The aim is to find the pressure that brings the density of Si3C (P3m1) to 2.933 g/cm³, with a tolerance of 0.009 g/cm³. Runs were done with PBEsol in VASP. Runs can only be performed at the following settings: 0, 1.5, 3, 4.5 and 6 GPa.

Starting at 0 GPa, the result is 2.748 g/cm³. The value so far is too low. Since pressure raises the density, the next run uses 1.5 GPa, which gives 2.803 g/cm³. A straight line through the last two runs reaches the target at about 5.0 GPa. The nearest available setting is 4.5 GPa, which gives 2.880 g/cm³. A linear estimate from the last two runs puts the target at about 6.6 GPa. The closest setting available, 6 GPa, was used and gives 2.927 g/cm³. With this, the tolerance is satisfied and the search was stopped.